Calculations with PBE in Quantum ESPRESSO are performed on one candidate at a time to find which of 15 films that contain tellurium has an ionisation energy of 4.948 eV, within 0.050 eV. The following table lists the candidates together with their band gap, taken from earlier calculations.

\begin{tabular}{lrrr}
\hline
candidate & crystal structure & film & band gap (eV) \\
\hline
BiSb3Te4Se2(010) & Cm & 8.4 Å & 1.027 \\
ZnBe3Te2S2(11-20) & R3m & 7.7 Å & 2.176 \\
MgZnTe2(11-20) & P3m1 & 13.4 Å & 1.896 \\
Ge4SnTe4S(11-20) & R3m & 4.2 Å & 0.808 \\
Cd3Hg2Te4Se(100) & I-4m2 & 4.6 Å & 1.449 \\
SnPbTe2(110) & P4/mmm & 13.0 Å & 0.742 \\
RuTe2(001) & Pa-3 & 9.7 Å & 0.445 \\
MgCd2Te3(11-20) & P3m1 & 4.6 Å & 2.214 \\
MgZn4Te5(11-20) & R3m & 8.8 Å & 1.840 \\
InCuTe2(11-20) & P3m1 & 8.8 Å & 0.259 \\
Zn5TeSe4(100) & I-4m2 & 4.1 Å & 1.964 \\
Zn3TeSeS(010) & Cm & 4.1 Å & 2.532 \\
Cd4HgTe5(100) & Imm2 & 4.7 Å & 1.741 \\
Al4TeSeC2(11-20) & – & 7 Å, Se at the surface & 0.941 \\
Na2Ag2TeO(100) & Cmm2 & 16.3 Å & 1.566 \\
\hline
\end{tabular}

For films that contain tellurium, it is known from earlier results that the ionisation energy is mostly higher where the band gap is larger. This relation served as a guide in the search.

The search is begun with Cd4HgTe5(100), giving 5.334 eV. This result is too high, so a crystal with a smaller band gap is taken next: BiSb3Te4Se2(010), with a band gap of 1.027 eV. It gives 4.997 eV. This crystal meets the target within the tolerance and is thus the one being looked for.